### The share of P replaced by C at which TaNbP2 (Pmm2) reaches a target density

We searched for the share of P replaced by C at which the density of TaNbP2 (Pmm2) equals 8.857 g/cm³ to within 0.060 g/cm³. All runs used PBE as implemented in GPAW. Runs can be performed at 0, 12.5, 62.5, 87.5 and 100 %, and at no other setting.

A first calculation at 100 % yielded 10.665 g/cm³. The search began at an extreme setting. That run gave a value above the target. All remaining candidates therefore lie on one side. The next run, at 62.5 %, gives 9.666 g/cm³. Drawing a straight line through the last two results gives about 32 % for the target. The closest setting available, 12.5 %, gave 8.880 g/cm³. This lies within the tolerance of the target value. No further runs are needed.